To find out at which biaxial strain in the (001) plane the volume per atom of Mg2Zn2TeSe3 (Fmm2) equals 26.965 Å³ within 0.030 Å³, a series of PBE runs was made in VASP. Keep in mind that results exist only at -1.5, -0.75, 0, +0.75 and +1.5 %.

The search begins at 0 %, with a result of 26.802 Å³.
The value so far is too low. Since stretching a crystal usually gives it more volume, the next setting to try is +1.5 %, which gives 27.105 Å³.
The last two points, joined by a straight line, hit the target at about +0.81 %. At +0.75 %, the nearest setting on offer, the result is 26.958 Å³.
This is close enough to the target of 26.965 Å³, and the search ends after three runs.

All runs mentioned so far are collected below, in the order they were carried out.

```
strain (%)  volume per atom (Å³)
0                         26.802
1.5                       27.105
0.75                      26.958
```